Dependence of the density of TiSnPb2O6 (Pmm2) on the biaxial strain in the (010) plane

At what biaxial strain in the (010) plane does the density of TiSnPb2O6 (Pmm2) come to 8.037 g/cm³, within 0.008 g/cm³? To find out, calculations were run with PBE in VASP. Calculations are available only at the settings 0, +0.5, +1 and +1.5 %.

Starting at 0 %, the calculation produces 8.141 g/cm³.

At this stage the value was too high. It is known that stretching a crystal usually lowers its density. The search therefore turned to +1 %, and the result was 8.037 g/cm³. This is close enough to the target of 8.037 g/cm³, and the search stops.